Aim of this experiment: find, among 8 crystals with the Heusler structure that contain tin, one with a degree of spin polarisation near the Fermi level of 62.9 % (tolerance 2.0 %). Method: WC in GPAW 26.7.0, one candidate after the other. Structural relaxation was done beforehand, with PBEsol.

The table below lists the mean atomic mass of each candidate, which is already known.

```
candidate  mean atomic mass (u)
VNi2Sn                       72
VMn2Sn                       70
VCo2Sn                       72
FeRu2Sn                      94
TiCo2Sn                      71
FeOs2Sn                     139
HfCo2Sn                     104
VFe2Sn                       70
```

For crystals with the Heusler structure that contain tin, earlier results indicate that the degree of spin polarisation near the Fermi level is mostly lower when the mean atomic mass is higher. The next candidate is chosen with this in mind. The first candidate is HfCo2Sn. Its degree of spin polarisation near the Fermi level comes out as 20.4 %. We are below the target and go to a lower mean atomic mass: the calculation for VMn2Sn, with a mean atomic mass of 70 u, yields 81.9 %. We are above the target and go to a higher mean atomic mass: the calculation for FeRu2Sn, with a mean atomic mass of 94 u, yields 63.6 %. That meets the target of 62.9 %, so the search stops with this crystal.